At which biaxial strain in the (100) plane does the density of Al2NiCu (P4/mmm) reach 5.962 g/cm³, within 0.005 g/cm³? Calculations with PBEsol in the unnamed code answer this. The available settings are -1, -0.5, 0, +0.5 and +1 %. Runs at other settings are not possible.

The search starts at +0.5 % with a result of 5.947 g/cm³. With the value too low, the search moves toward 0 % because stretching a crystal usually lowers its density. That run gives 5.973 g/cm³. Between 0 % and +0.5 %, two neighbouring settings, the result passes 5.962 g/cm³ without either run falling within the tolerance. The best available setting is 0 %, with 5.973 g/cm³, and a linear estimate puts the target at about +0.21 %.